At which biaxial strain in the (001) plane does the volume per atom of CoF2 (P4_2/mnm) reach 11.33 Å³, within 0.02 Å³? Calculations with PBEsol+U in SIESTA 5.4.2 are used to answer this. Calculations are available at -3.6, -2.4, -1.2 and 0 % and at no other settings.

We begin at 0 %, where the calculation yields 11.63 Å³. With the current result too high, the next step follows from the fact that stretching a crystal usually gives it more volume. That step is -1.2 %, and its value is 11.47 Å³.

According to a straight line through the two most recent results, the target lies at about -2.3 %. Since the nearest setting available is -2.4 %, the next run is made there and gives 11.32 Å³. Here the result agrees with the target of 11.33 Å³ to within the tolerance, and the search closes after three runs.